I have 9 films with (110) faces to choose from and want one with an electron affinity of 3.608 eV, within 0.060 eV. The electron affinity is calculated with PBE in GPAW, candidate by candidate. For the structures themselves I relied on a prior relaxation with PBEsol.

The table shows the band gap of the candidates, taken from earlier calculations.

| candidate | crystal structure | film | band gap (eV) |
|---|---|---|---|
| InTe(110) | C2/m | 8.3 Å | 0.433 |
| InAs(110) | – | 11 Å, As at the surface | 0.677 |
| GaN(110) | zinc blende | 6.4 Å | 1.715 |
| BeSnP2(110) | I-42d | 3.8 Å | 1.052 |
| LiAgTe(110) | half-Heusler | 6.9 Å | 0.758 |
| BeTe(110) | zinc blende | 7.9 Å | 1.789 |
| ZnTe(110) | zinc blende | 4.3 Å | 2.489 |
| CdTe(110) | zinc blende | 6.9 Å | 1.614 |
| Mg2ZnSnO4(110) | – | 8 Å, Sn at the surface | 1.907 |

Within films with (110) faces, the earlier data show that a larger band gap usually means a smaller electron affinity. This guides which crystal I look at next. I start with InTe(110), whose electron affinity comes out as 4.722 eV. To bring the value down, I go to a crystal with a larger band gap: CdTe(110) (1.614 eV). It gives 3.586 eV. This is the crystal I was looking for, so the search ends here.